## Finding the biaxial strain in the (001) plane that gives Ta5Ge3 (I4/mcm) a chosen strain normal to the plane

The task is to find the biaxial strain in the (001) plane at which Ta5Ge3 (I4/mcm) has a strain normal to the plane of −0.78 %, to within 0.08 %. The calculations use PBE in VASP. Only the following settings are available for runs: -1, -0.5, +0.5 and +1 %.

Starting at −0.5 %, we find 0.42 %.

At this stage the value is too high. Physics helps with the next step: a crystal that is stretched in a plane usually gets thinner across it. We therefore choose +0.5 %, which gives −0.42 %.

The linear estimate from the last two runs is about +0.93 %. The nearest setting we can use is +1 %, and it yields −0.83 %.

Since this is within the tolerance, the search is finished after three runs.